## Reaching a target c-axis product of resistivity and mean free path in Nb2C (CdI2 type) by varying the pressure

At which pressure does the c-axis product of resistivity and mean free path of Nb2C (CdI2 type) come to 15.7 ×10⁻¹⁶ Ω m², within 0.1 ×10⁻¹⁶ Ω m²? This is determined here by calculations with PBEsol, carried out in the unnamed plane-wave code. Runs can be performed at 0, 3, 6 and 12 GPa, and at no settings in between.

A first calculation at 6 GPa returns 16.6 ×10⁻¹⁶ Ω m². This is too high, and a single run does not show which direction to go, so a second run is made at 12 GPa. It gives 15.7 ×10⁻¹⁶ Ω m². Since this falls within the tolerance, the search is finished.